Selection of crystals of space group Amm2 that contain nitrogen with a given formation energy

We search 13 crystals of space group Amm2 that contain nitrogen for a formation energy of -0.28 eV/atom, within 0.06 eV/atom, calculating one candidate at a time with r2SCAN+D3(BJ) in the unnamed plane-wave code.

The mean nearest-neighbour distance of each candidate, known from earlier calculations, is listed below.

```
candidate   mean nearest-neighbour distance (Å)
Sr4Bi2PN                                   2.87
B2AsN                                      1.61
Sr4In2PN                                   2.83
Hf2TiNbN2                                  2.12
ZrHf2TiN2                                  2.16
B2PN                                       1.58
B2SbN                                      1.72
Ga2PN                                      1.98
Al2PN                                      1.96
Ga3PN2                                     2.00
Al2In2As3N                                 2.26
Al3PN2                                     1.93
Hf2TiMoN2                                  2.09
```

The choice is guided by earlier results for crystals of space group Amm2 that contain nitrogen, in which a larger mean nearest-neighbour distance mostly coincides with a lower formation energy. The first candidate is ZrHf2TiN2, with a formation energy of -1.40 eV/atom. The result falls short of the target. The next candidate therefore has a smaller mean nearest-neighbour distance: B2PN (1.58 Å), which gives -0.27 eV/atom. This result lies within the tolerance, so this crystal is the one looked for.